Using r2SCAN in VASP, we look for the biaxial strain in the (001) plane that brings the mean nearest-neighbour distance of TiNbSi4 (C2/m) to 2.4947 Å, within 0.0005 Å. Only the settings -0.75, 0, +0.75 and +1.5 % are available for runs.

A first calculation at 0 % yields 2.4914 Å.

So far the result is too low, and we know that stretching a crystal usually moves its atoms apart. That points to +0.75 % as the next setting. It gives 2.4949 Å. This meets the target of 2.4947 Å within the tolerance, so no further runs are needed.